The density of Fe3Co2 (C2/m) is to be brought to 8.18 g/cm³, within 0.01 g/cm³, by choosing the biaxial strain in the (010) plane. Calculations use PBE in VASP 6.6.1. Only the settings -1, 0, +1 and +2 % are available for calculation.

At 0 %, the first run yields 8.26 g/cm³. The search has so far given a value that is too high. We used the fact that stretching a crystal usually lowers its density to choose the next setting. That setting is +2 %. The result is 8.10 g/cm³. From a straight line through the last two results, the target lies at about +1.0 %. The next run is at +1 % and gives 8.18 g/cm³. This is within the tolerance. The search is complete.